Screening crystals of space group R3m that contain iodine for a target minimum optical phonon frequency

We look among 10 crystals of space group R3m that contain iodine for one with a minimum optical phonon frequency of 28.0 cm⁻¹, within 0.8 cm⁻¹. The minimum optical phonon frequency is calculated for one candidate at a time, with PBE+D3(BJ) in GPAW 26.7.0. Earlier calculations give the volume per atom of each candidate:

```
candidate,volume per atom (Å³)
Cd2AsI,32.8
Zn2PI,25.1
Hg2AsI,34.0
ZnCdAsI,30.5
NiICl,23.9
Cd2PI,31.0
Mg2PI,29.0
Mg2AsI,30.6
LuTlPI,29.9
Zn2AsI,26.9
```

The choice follows a trend from earlier results for crystals of space group R3m that contain iodine: where the volume per atom is larger, the minimum optical phonon frequency is mostly lower. The search begins with Zn2AsI, which gives 38.5 cm⁻¹. Too high, so a crystal with a larger volume per atom is tried: Mg2PI, at 29.0 Å³, which gives 49.4 cm⁻¹. Against expectation, Mg2PI moved the result away from the target. Volume per atom is only part of the picture. The search continues. Since the value is too high, we try Cd2AsI. Its volume per atom of 32.8 Å³ is larger. The result is 28.2 cm⁻¹. The result is close enough to 28.0 cm⁻¹, so this is the crystal looked for.